Our task is to find, among 11 films with (111) faces, a crystal whose electron affinity equals 1.3 eV within 0.2 eV. Calculations with PBE in Quantum ESPRESSO are carried out for one candidate at a time. The geometries were not optimized anew: they had been relaxed beforehand with PBEsol. Earlier work has established the band gap of all candidates. The values are as follows.

```
candidate       crystal structure                              film  band gap (eV)
SrF2(111)                fluorite                            16.6 Å            6.5
Si(111)                   diamond                   9.4 Å, H-capped            1.1
Mg2Ge(111)                      –           11 Å, Mg at the surface            0.5
Na2Te(111)           antifluorite                             8.4 Å            2.2
Cu2O(111)                   Pn-3m                             9.8 Å            0.6
Cs2SnI6(111)                Fm-3m                            20.0 Å            0.1
Ca2OsH6(111)                Fm-3m                             8.3 Å            2.6
Si3Cl(111)                      –  9 Å, H-capped, Cl at the surface            0.9
Mg4Be2Ge3(111)                  –           11 Å, Be at the surface            0.3
Si3Br(111)                      –  9 Å, H-capped, Br at the surface            0.9
Si3F(111)                       –   9 Å, H-capped, F at the surface            0.9
```

Among films with (111) faces, a larger band gap has mostly gone together with a smaller electron affinity in earlier results. We use this tendency to choose among the candidates. We begin with Si3Br(111), for which the calculation gives 4.4 eV. As the result is too high, we proceed to Ca2OsH6(111), whose band gap of 2.6 eV is larger. The calculation gives 1.2 eV. This crystal is therefore the one sought, and the search ends here.